Which biaxial strain in the (100) plane gives TaNbW2C4 (P2/m) a density of 13.273 g/cm³, within 0.010 g/cm³, is the question here, and calculations with PET-OMat-S in UPET 0.3.1 settle it. We restrict the runs to -1, -0.5, 0, +0.5 and +1 %, and no intermediate settings are computed.

Starting at 0 %, we find 13.136 g/cm³. The current result is too low, and stretching a crystal usually lowers its density. The next run therefore uses −0.5 % and yields 13.204 g/cm³. The two most recent runs define a straight line that meets the target at about −1.01 %. The run at −1 %, the nearest available setting, gives 13.271 g/cm³. This meets the target of 13.273 g/cm³ within the tolerance, so no further runs are needed.